The task: find one of 12 films that contain phosphorus whose ionisation energy is 5.27 eV, within 0.03 eV. We calculate candidates one by one with PBE+D3(BJ) in GPAW. The crystal structures come from an earlier relaxation with PBEsol. We already know the band gap of every candidate from earlier calculations. Here they are.

<table>
<tr><th>candidate</th><th>crystal structure</th><th>film</th><th>band gap (eV)</th></tr>
<tr><td>GaP(10-10)</td><td>wurtzite</td><td>6.6 Å</td><td>1.545</td></tr>
<tr><td>InP(110)</td><td>zinc blende</td><td>12.5 Å</td><td>1.132</td></tr>
<tr><td>BiP(11-20)</td><td>R3m</td><td>12.2 Å</td><td>0.167</td></tr>
<tr><td>AlInAsP(11-20)</td><td>R3m</td><td>12.2 Å</td><td>1.053</td></tr>
<tr><td>AlGa2P2N(11-20)</td><td>P3m1</td><td>7.3 Å</td><td>1.424</td></tr>
<tr><td>In3As2P(11-20)</td><td>P3m1</td><td>6.4 Å</td><td>0.498</td></tr>
<tr><td>AlInP2(11-20)</td><td>R3m</td><td>6.0 Å</td><td>0.584</td></tr>
<tr><td>InBP2(11-20)</td><td>R3m</td><td>3.6 Å</td><td>1.204</td></tr>
<tr><td>CdSiP2(11-20)</td><td>R3m</td><td>7.8 Å</td><td>0.527</td></tr>
<tr><td>Al3GaP4(010)</td><td>Cm</td><td>7.7 Å</td><td>1.926</td></tr>
<tr><td>Al4AsP3(010)</td><td>Cm</td><td>9.8 Å</td><td>0.917</td></tr>
<tr><td>GaAlP2(11-20)</td><td>P3m1</td><td>3.8 Å</td><td>2.107</td></tr>
</table>

Earlier results for films that contain phosphorus show that those with a larger band gap mostly have a higher ionisation energy. We use this to guide the choice.

1. The search begins with AlInAsP(11-20), at an ionisation energy of 5.02 eV.
2. We need a higher value, so we move to a larger band gap. GaP(10-10) has 1.545 eV and gives 5.26 eV.

This crystal fits the target of 5.27 eV. We end the search here.